Screening crystals that contain sodium by maximum zone-centre phonon frequency without LO shift

The question here is which of 12 crystals that contain sodium has a maximum zone-centre phonon frequency without LO shift of 312 cm⁻¹, within 20 cm⁻¹. The maximum zone-centre phonon frequency without LO shift is calculated one candidate at a time with PBEsol in VASP. Each candidate's mean atomic mass is known in advance and appears in the table below.

| candidate | structure | mean atomic mass (u) |
|---|---|---|
| NaYS2 | R-3m | 44.00 |
| NaNbSe2 | P6_3/mmc | 68.46 |
| NaAg2IBr2 | P3m1 | 87.57 |
| NaTlI2 | P4/mmm | 120.29 |
| NaHO | P2_1/m | 13.33 |
| K2NaGaAs2 | Ibam | 53.46 |
| Na5BrCl4 | R-3m | 33.67 |
| NaScO2 | R-3m | 24.99 |
| NaLiBr2 | P4/mmm | 47.43 |
| Na3PSe4 | I-43m | 51.98 |
| NaSbO3 | R-3 | 38.55 |
| NaLaSe2 | R-3m | 79.96 |

Earlier results for crystals that contain sodium show that those with a higher mean atomic mass mostly have a lower value of the maximum zone-centre phonon frequency without LO shift. This was used to guide the choice of candidates. For the first candidate, NaAg2IBr2, the calculated maximum zone-centre phonon frequency without LO shift is 168 cm⁻¹. The value is too low. The next choice is therefore NaLaSe2, which has a lower mean atomic mass of 79.96 u, and its result is 177 cm⁻¹. Since the result is below the target, a crystal with a lower mean atomic mass is chosen next. This is NaNbSe2, whose mean atomic mass is 68.46 u, and it gives 315 cm⁻¹. With this value inside the tolerance, this crystal is the one that was looked for.